Finding the share of Bi replaced by Sb at which YBi (rock salt) reaches a chosen transverse speed of sound

In this exercise we ask at which share of Bi replaced by Sb the transverse speed of sound of YBi (rock salt) reaches 1.99 km/s, within 0.02 km/s. We answer the question with MACE-MPA-0 calculations in MACE. Only 0, 25, 50, 75 and 100 % are available as settings for the runs, and any answer must be chosen from among them.

Our first run is at 25 %, and it comes out at 2.09 km/s. That is above the target, but one point is not enough to know in which direction to move. A second run at 75 % gives 2.32 km/s. A linear estimate from the last two runs puts the target at roughly 3 %. The nearest setting available is 0 %, which gives 1.99 km/s. Since the value now falls within the tolerance, no further runs are needed, and the search finishes after three runs.